Problem: find the biaxial strain in the (0001) plane for which the calculated density of TiMoSe3S (P3m1) lies within 0.020 g/cm³ of 5.945 g/cm³. Method: PBE+D3(BJ), in VASP. Only the following settings are available for runs: -3, -2, -1 and 0 %.

We begin at 0 % and obtain 5.808 g/cm³. At this stage the value is too low. Physics helps with the next step: stretching a crystal usually lowers its density. We therefore choose -1 %, which gives 5.898 g/cm³. We moved in the right direction, but not far enough. The next run, at -2 %, gives 5.987 g/cm³. The available settings -2 % and -1 % are neighbours, and the target of 5.945 g/cm³ lies between their results, yet neither result is within the tolerance. The closest of the two is -2 %, with 5.987 g/cm³. A straight line between the two results reaches the target at about -1.5 %.